Finding the pressure at which Ti4Co7Si3Ge3 (R3m) reaches a target lattice parameter a

Which pressure gives Ti4Co7Si3Ge3 (R3m) a lattice parameter a of 10.59 Å, within 0.01 Å? Runs with r2SCAN in VASP 6.6.1 are carried out until this is settled. Calculations can be carried out only at the following settings: 0, 2, 4 and 8 GPa.

We begin at 0 GPa and obtain 10.62 Å.

The value obtained so far is too high. Since pressure usually shortens the lattice parameters, the next run uses 2 GPa, which gives 10.59 Å. With this value the target of 10.59 Å is met within the tolerance, and the search is finished.